Matching a wanted maximum atomic spin moment within a set of films with (11-20) faces that contain nickel

The search covered 11 films with (11-20) faces that contain nickel, and the aim was a maximum atomic spin moment of 2.79 μB, within 0.10 μB. The maximum atomic spin moment was obtained for each candidate in turn with PBE in GPAW.

For each candidate, the density of states near the Fermi level was available from previous calculations, as the table shows.

<table>
<tr><th>candidate</th><th>crystal structure</th><th>film</th><th>DOS within 0.2 eV of the Fermi level (states/eV per atom)</th></tr>
<tr><td>NiCu(11-20)</td><td>R-3m</td><td>5.0 Å</td><td>1.25</td></tr>
<tr><td>MnNiGe(11-20)</td><td>P6_3/mmc</td><td>4.1 Å</td><td>0.84</td></tr>
<tr><td>CoNiRu(11-20)</td><td>P3m1</td><td>6.5 Å</td><td>1.49</td></tr>
<tr><td>MnNiAs2(11-20)</td><td>–</td><td>7 Å, Mn at the surface</td><td>0.72</td></tr>
<tr><td>CoNiCu(11-20)</td><td>P3m1</td><td>3.8 Å</td><td>1.24</td></tr>
<tr><td>MnAlNi(11-20)</td><td>P6_3/mmc</td><td>8.3 Å</td><td>0.90</td></tr>
<tr><td>FeNi(11-20)</td><td>WC type</td><td>8.8 Å</td><td>0.98</td></tr>
<tr><td>CoNiPd(11-20)</td><td>P3m1</td><td>5.3 Å</td><td>1.22</td></tr>
<tr><td>FeCoNi(11-20)</td><td>P3m1</td><td>6.0 Å</td><td>1.01</td></tr>
<tr><td>Ni2Au5Pd3(11-20)</td><td>–</td><td>7 Å, Ni at the surface</td><td>0.83</td></tr>
<tr><td>Ni2H(11-20)</td><td>R-3m</td><td>6.4 Å</td><td>1.08</td></tr>
</table>

Among films with (11-20) faces that contain nickel, a higher density of states near the Fermi level had mostly gone with a smaller maximum atomic spin moment in earlier results. The choice of candidates followed this trend.

The first candidate was MnNiGe(11-20), whose maximum atomic spin moment came out at 3.18 μB. Since the result was too high, the search moved to FeNi(11-20), a crystal with a higher density of states near the Fermi level of 0.98 states/eV per atom. Its value was 2.94 μB. A straight line through the two most recent results met the target at a density of states near the Fermi level of about 1.07 states/eV per atom. Since Ni2H(11-20) came nearest with 1.08 states/eV per atom, it was taken next and gave 0.55 μB. A straight line through the last two results put the target at a density of states near the Fermi level of about 0.99 states/eV per atom. Of the candidates left, FeCoNi(11-20) came nearest, at 1.01 states/eV per atom, and it gave 2.79 μB. It was thus the crystal that had been looked for, with a result matching the target of 2.79 μB.